To determine which of 10 crystals of space group I4/mmm that contain selenium has a minimum direct gap of 1.015 eV (tolerance 0.040 eV), successive r2SCAN calculations were performed in the unnamed plane-wave code, one candidate at a time. Earlier calculations provide the volume per atom of each candidate. These are collected in the following table.

```
candidate    volume per atom (Å³)
Ba2HfSe2S2                   28.9
CaSe2                        27.6
Pb3SeS2                      27.6
La2Mn2Se2O3                  18.0
ZnPb2Te2Se                   31.3
Ba2HfSe4                     31.3
Bi2SeO2                      18.6
Th2SeN2                      20.6
Sb2SeO2                      17.0
MgPb2Te2Se                   31.2
```

For crystals of space group I4/mmm that contain selenium, previous calculations indicate that those with a larger volume per atom mostly have a smaller minimum direct gap, and the next candidate was chosen on this basis.

For the first candidate, Th2SeN2, the calculation gave 2.280 eV.

With the result above the target, the search moved to ZnPb2Te2Se, whose volume per atom is larger at 31.3 Å³, and obtained 0.721 eV.

Joining the last two results by a straight line gives a volume per atom of approximately 29.3 Å³ for the target. The candidate nearest to this, Ba2HfSe2S2 (28.9 Å³), returned 1.025 eV.

This crystal thus satisfies the target of 1.015 eV and concludes the search.